**The Fermi velocity of crystals of space group R3m that contain tin and a search for a set value**

The task is to find, among 13 crystals of space group R3m that contain tin, a crystal whose Fermi velocity is 10.124 ×10⁵ m/s within 0.200 ×10⁵ m/s. Each candidate is calculated in turn with PBE, using VASP 6.6.1. Earlier calculations give the mean nearest-neighbour distance of each candidate:

```
candidate  mean nearest-neighbour distance (Å)
AgSnTeSe                                 2.911
ZnSnBiSb                                 2.951
HgSnBi2                                  2.939
SnPb3                                    2.992
SnPbBiSb                                 3.209
InAgSn                                   2.999
SnPbAsP                                  2.718
GeSnPb2                                  2.834
LiSnTeSe                                 2.864
HgSnBiAs                                 2.767
AuSnTeSe                                 2.887
MgSnTeC                                  2.346
GaAgSn                                   2.845
```

Earlier results hold a useful trend for crystals of space group R3m that contain tin. Their Fermi velocities mostly rise with their mean nearest-neighbour distances, so a larger mean nearest-neighbour distance points to a higher Fermi velocity, and this guides the choice.

We start with MgSnTeC and obtain 2.917 ×10⁵ m/s. The value falls short of the target. A crystal with a larger mean nearest-neighbour distance is next, InAgSn with 2.999 Å, and it gives 10.297 ×10⁵ m/s. That meets the tolerance. The search ends here after two runs.